# Screening crystals of space group Amm2 that contain sulfur by formation energy

Using SevenNet with SevenNet-l3i5, the formation energy is calculated for one candidate at a time, to find which of 11 crystals of space group Amm2 that contain sulfur has a value of -0.57 eV/atom, within 0.04 eV/atom. The volume per atom of each candidate is already known from earlier calculations and is listed in the table below.

```json
[
  {"candidate": "ZnCd3S4", "volume per atom (Å³)": 24.584},
  {"candidate": "RbHf2AlS5O", "volume per atom (Å³)": 23.236},
  {"candidate": "AlWSe3S", "volume per atom (Å³)": 22.116},
  {"candidate": "Zn2Cd2Te2SeS", "volume per atom (Å³)": 28.644},
  {"candidate": "SrCdS2O8", "volume per atom (Å³)": 13.970},
  {"candidate": "Zn3CdS4", "volume per atom (Å³)": 22.741},
  {"candidate": "KHf2AlS5O", "volume per atom (Å³)": 22.911},
  {"candidate": "CsHf2AlS5O", "volume per atom (Å³)": 23.787},
  {"candidate": "ZrTiS3O", "volume per atom (Å³)": 19.118},
  {"candidate": "ZnCd2HgS4", "volume per atom (Å³)": 24.814},
  {"candidate": "Zr2HfTiS8", "volume per atom (Å³)": 23.849}
]
```

For crystals of space group Amm2 that contain sulfur, previous calculations suggest that a larger volume per atom usually goes together with a higher formation energy. The search made use of this trend. KHf2AlS5O is calculated first, with a result of -1.55 eV/atom. The result lies below the target, so Zn2Cd2Te2SeS is tried next, as its volume per atom is larger (28.644 Å³). It gives -0.55 eV/atom. This result is close enough to the target of -0.57 eV/atom, so the search ends with this crystal after two runs.